To determine the strain along [0001] under uniaxial stress at which ScInN2 (R-3m) attains a band gap of 1.90 eV, within 0.01 eV, a series of PBEsol calculations was carried out in SIESTA 5.4.2. Calculations are available only at -1.5, 0, +1.5 and +3 %, so the search is confined to these settings.

A first run at +3 % produces 1.60 eV. With the first run placed at one end of the range of settings and its result too low, the remaining candidates all lay on one side, and the following run, at +1.5 %, gave 1.72 eV. A further step in the same direction, to 0 %, yields 1.84 eV. Continuing in the same direction, the calculation at -1.5 % gives 1.90 eV. This lies within the tolerance, and the search ended there.

The runs described above are listed in the following table in the order in which they were carried out.

```
strain (%)  band gap (eV)
3                    1.60
1.5                  1.72
0                    1.84
-1.5                 1.90
```